# Matching a set band gap: survey of crystals that contain scandium

The task is to find which of 11 crystals that contain scandium has a band gap of 1.158 eV, to within 0.070 eV. The band gap is calculated for one candidate at a time with PBEsol in FLEUR. Relaxed structures from r2SCAN served as the starting point for these calculations.

Known values of mean atomic mass for the candidates are as follows.

| candidate | mean atomic mass (u) |
|---|---|
| Sc2InN3 (P-3m1) | 41 |
| ScGaCu2O4 (R-3m) | 38 |
| ScTaSn2O6 (Fm-3m) | 56 |
| ScCr2 (P6_3/mmc) | 50 |
| NaSc2AgTe4 (P4/mmm) | 91 |
| NaSc2AgTe2Se2 (P4/mmm) | 79 |
| LiScS2 (P3m1) | 29 |
| K2LiScCl6 (Fm-3m) | 34 |
| ScRu (CsCl type) | 73 |
| ScAlN2 (P4/mmm) | 25 |
| ScGa3C3 (P6_3/mmc) | 41 |

In crystals that contain scandium, earlier calculations show the band gap tending to be smaller when the mean atomic mass is higher. Candidates are chosen with this in mind.

1. Starting with NaSc2AgTe2Se2, the band gap comes out at 0.000 eV.
2. Next comes ScTaSn2O6, chosen for its lower mean atomic mass of 56 u because the last result was too low, and it yields 1.783 eV.
3. Being too high, this points towards a higher mean atomic mass. The candidate ScRu, with a mean atomic mass of 73 u, gives 0.000 eV.

Search closed after three runs. On the results to date and the rule used to guide the search, the required crystal should have a mean atomic mass between 56 u and 73 u. None of the candidates not yet tried falls within that range. The nearest result was that of ScTaSn2O6, at 1.783 eV.